**Finding the biaxial strain in the (001) plane that gives ZrHfO4 (Pmmn) a chosen in-plane stress**

The aim is to find the biaxial strain in the (001) plane at which ZrHfO4 (Pmmn) has an in-plane stress of 5.8 GPa, within 0.8 GPa. The runs use MACE-MPA-0 in MACE. Calculations are available only at -1.6, -0.8, +0.8 and +1.6 %.

The first run is made at +0.8 %. The result is 4.2 GPa. So far the value was too low. The search moved to +1.6 % because more stretching needs more tensile stress. This run gave 8.2 GPa. The search found no setting within the tolerance. The target of 5.8 GPa falls between the results for +0.8 % and +1.6 %. No setting lies between these two. The best result is that for +0.8 %, 4.2 GPa. A linear estimate puts the target at about +1.12 %.